**Strain along [110] under uniaxial stress required for a target band gap of Ba2SnO4 (I4/mmm)**

The strain along [110] under uniaxial stress is sought at which Ba2SnO4 (I4/mmm) has a band gap of 2.622 eV within 0.005 eV. Each run is an LDA calculation in SIESTA. The structures used here are those relaxed with HSE06. Settings other than -1, 0, +1 and +2 % are not available.

The search begins at 0 %, giving 2.597 eV. Too low, with no direction known from one run. A second run at -1 % gives 2.625 eV. This meets the target within the tolerance, and no further runs are needed. Interpolated between runs, 2.622 eV corresponds to about -0.89 %.